Candidates: 9 crystals of space group Pmc2_1. Target volume per atom: 15.6 Å³, within 0.2 Å³. Method: PBE+U in VASP 6.6.1, one candidate at a time.

Below, each candidate appears with its known mean atomic mass.

| candidate | mean atomic mass (u) |
|---|---|
| CsYV2O7 | 40 |
| SrGdFe2O5 | 49 |
| RbTa2CrO7 | 56 |
| LiLaMn2O6 | 35 |
| Mn3FeAg2O8 | 40 |
| Mg3FeSi2O8 | 22 |
| VTl5F9 | 83 |
| HfMn3B2O8 | 35 |
| ErYFe2O6 | 46 |

The choice is guided by earlier results for crystals of space group Pmc2_1. There, a higher mean atomic mass usually means a larger volume per atom.

Candidate one is ErYFe2O6. Result: 11.4 Å³.

Too low. VTl5F9, with a higher mean atomic mass of 83 u, comes next. It yields 20.5 Å³.

By a linear estimate, the target lies near a mean atomic mass of 63 u. The next candidate is RbTa2CrO7 (56 u), the closest left. It gives 14.1 Å³.

The target of 15.6 Å³ was not reached. The results point to a mean atomic mass between 56 u and 83 u for the wanted crystal. This follows from the rule that guided the search. No untried candidate has a mean atomic mass in that window. The best result was 14.1 Å³, for RbTa2CrO7.